At what biaxial strain in the (10-10) plane does Ge3SnTe4 (R-3m) attain a density of 6.504 g/cm³, to within 0.010 g/cm³? Calculations with PBEsol in VASP are used to answer this. Calculations are available only at the following settings: 0, +0.8, +1.6 and +2.4 %.

The first run, at +2.4 %, gives 6.317 g/cm³. So far the value is too low. It is known that stretching a crystal usually lowers its density. The search therefore moves to +1.6 %, and the result is 6.377 g/cm³. A linear estimate from the two latest runs gives approximately -0.09 %. The nearest available setting is 0 %, where the result is 6.509 g/cm³. The target of 6.504 g/cm³ is thereby met within the tolerance, and the search stops here.